AlGaIn2O6 (Cm): solving for the biaxial strain in the (001) plane that yields a given volume per atom

Goal of this workflow: a volume per atom of 11.45 Å³ (within 0.03 Å³) for AlGaIn2O6 (Cm), reached by adjusting the biaxial strain in the (001) plane. Each run is a PBEsol calculation in VASP. The settings available for a run are -3, -2, -1 and 0 %, and nothing in between.

We start at -3 % and get 11.11 Å³. So far the value is too low, and stretching a crystal usually gives it more volume. That points to -2 % as the next setting, and it gives 11.27 Å³.

Drawing a straight line through the last two points puts the target near -0.9 %. We run at -1 %, the closest setting we can use, and get 11.44 Å³. This meets the target within the tolerance. The search took three runs in total.